# A target longitudinal speed of sound among crystals of space group P2/m

The search covers 11 crystals of space group P2/m. The target is a longitudinal speed of sound of 7.193 km/s with a tolerance of 0.100 km/s, and each candidate is calculated singly with PBE in the unnamed code. For each candidate, earlier calculations provide the mean nearest-neighbour distance. They are summarised below.

| candidate | mean nearest-neighbour distance (Å) |
|---|---|
| SiSn3O8 | 1.9567 |
| Ca4SnPbO8 | 2.2141 |
| Mg3CdO4 | 2.1659 |
| NaLiSn4As4 | 2.7689 |
| Zr3GeO8 | 2.0220 |
| Mg3HgO4 | 2.1789 |
| NbVW2 | 2.7184 |
| Mg3CuO4 | 2.1051 |
| Hf3GeO8 | 2.0183 |
| ZrHf3O8 | 2.1056 |
| SiGe3O8 | 1.8536 |

For crystals of space group P2/m, the longitudinal speed of sound has mostly decreased as the mean nearest-neighbour distance increased in earlier results. The choice of the next candidate follows this pattern.

The calculation begins with ZrHf3O8 and yields 6.440 km/s.

The result is below the target. Moving to a smaller mean nearest-neighbour distance leads to SiSn3O8, whose mean nearest-neighbour distance is 1.9567 Å. The calculation gives 7.161 km/s.

It meets the target of 7.193 km/s within the tolerance. The search ends after two runs.